Finding the biaxial strain in the (001) plane at which CuAgS (Cmcm) reaches the wanted band gap

Using HSE06 in PySCF, we search for the biaxial strain in the (001) plane at which the band gap of CuAgS (Cmcm) equals 0.658 eV within 0.010 eV. Structures come from an earlier relaxation with r2SCAN. Only the settings -3, -2, -1 and 0 % are available for runs.

Starting at 0 % gives 0.726 eV.
Result of the first run: too high, at the end of the range of settings. The search therefore continues on the one remaining side, with -1 %, which gives 0.654 eV.
This is within tolerance of the target, so the search ends.
Interpolated between runs, exactly 0.658 eV corresponds to about -0.94 %.